The question for NbWS4 (Cm) is at which strain along [010] under uniaxial stress its volume per atom reaches 18.20 Å³, within 0.03 Å³. We are answering it with rev-vdW-DF2 calculations in VASP. We can carry out the calculations at -4.5, -3, -1.5 and 0 %, and at no other settings.

We started at 0 % and got 18.39 Å³. So far the result is too high. Since stretching a crystal usually gives it more volume, we moved to -3 % next, and that gave 18.02 Å³. A straight line through the last two runs reaches the target at about -1.5 %. The nearest setting we can use is -1.5 %, which gives 18.21 Å³. With that inside the tolerance, we can stop. The search used three runs altogether.